I sought the biaxial strain in the (0001) plane at which the strain normal to the plane of AlN (wurtzite) reaches −0.3 % within 0.1 %, using PBEsol calculations in GPAW 26.7.0. Calculations can be carried out only at the following settings: -1, -0.5, +0.5 and +1 %.

The first run, at −0.5 %, gave 0.3 %. Given that a crystal that is stretched in a plane usually gets thinner across it, and that the value so far was too high, the appropriate next setting was +0.5 %. At this setting I found −0.3 %. This is close enough to −0.3 % to fall within the tolerance, so no further runs were needed.